At which pressure does the maximum atomic spin moment of Fe3Co2Cu7 (P-4m2) reach 2.73 μB, within 0.01 μB? We answer this with PBE calculations in SIESTA 5.4.2. Before the calculations, the structures were relaxed using PBEsol. Runs can be performed at 0, 4, 8 and 16 GPa, but not at any intermediate setting.

The first calculation, at 0 GPa, yields 2.76 μB.

Starting from an extreme setting, the first result came out too high. This leaves the settings on one side only, and the next run, with 4 GPa, yields 2.73 μB.

This matches the target of 2.73 μB within the tolerance, so the search ends.